**Finding the biaxial strain in the (001) plane that gives Ga2PbO4 (Cc) a wanted in-plane stress**

We want to find the biaxial strain in the (001) plane at which the in-plane stress of Ga2PbO4 (Cc) reaches −1.02 GPa, within 0.20 GPa. To answer this, we run calculations with PBE in VASP. Only the settings -1.5, -0.75, +0.75 and +1.5 % are open to us for calculations.

We begin with a run at +0.75 %, which gives 0.93 GPa. The current value is too high, and more stretching needs more tensile stress. The next setting is therefore −1.5 %. It returns −1.93 GPa.

We fit a straight line to the last two runs and find the target at roughly −0.78 %. Running at −0.75 %, the nearest available setting, gives −0.94 GPa. Since the value is within the tolerance, the search ends.